Which of the crystals that contain hafnium has the wanted density

The target is a density of 11.369 g/cm³, within 0.200 g/cm³. There are 10 crystals that contain hafnium to choose from. Each is calculated in turn with MACE-MPA-0 in MACE.

The following table lists the candidates with their mean atomic mass, known beforehand.

| candidate | mean atomic mass (u) |
|---|---|
| Hf2SiGeO8 (C2/m) | 49 |
| Hf3Ta5C5 (Cm) | 115 |
| MgSc2HfO6 (R3) | 39 |
| Sr4Zr2HfTiO12 (P4/m) | 48 |
| HfTiMoO6 (Imm2) | 46 |
| ZrHfSn2O8 (Pmm2) | 53 |
| Hf4CS2N (P-3m1) | 101 |
| Zr3HfO8 (Cmmm) | 48 |
| HfS2 (P4_2/nmc) | 81 |
| HfV3O8 (Immm) | 38 |

For crystals that contain hafnium, earlier results link the mean atomic mass and the density. A higher mean atomic mass mostly means a higher density. The choice of candidates follows this rule.

For Sr4Zr2HfTiO12, the first candidate, the calculated density is 5.743 g/cm³. Too low. A crystal with a higher mean atomic mass is next. Hf3Ta5C5 has 115 u and gives 13.936 g/cm³. A straight line through the last two points suggests a mean atomic mass of about 94 u. The candidate left that comes nearest is Hf4CS2N, with 101 u. It gives 11.343 g/cm³. This crystal is the one we looked for. The search ends here.